## Determination of the thickness of a film with (11-20) faces at which Ni (hcp) attains a target surface energy

The aim is to find the thickness of a film with (11-20) faces at which the surface energy of Ni (hcp) equals 2.96 J/m² to within 0.04 J/m². Calculations were performed with MACE-MPA-0 in MACE 0.3.16. Calculations are available only at 3.7, 4.9, 6.1 and 7.3 Å.

At 7.3 Å, the first calculation yields 3.12 J/m². A value that is too high at the very end of the range leaves only the settings on one side to be tried, and the search accordingly moved to 6.1 Å, where the result was 2.97 J/m². This is within the tolerance, and the search ends after two runs.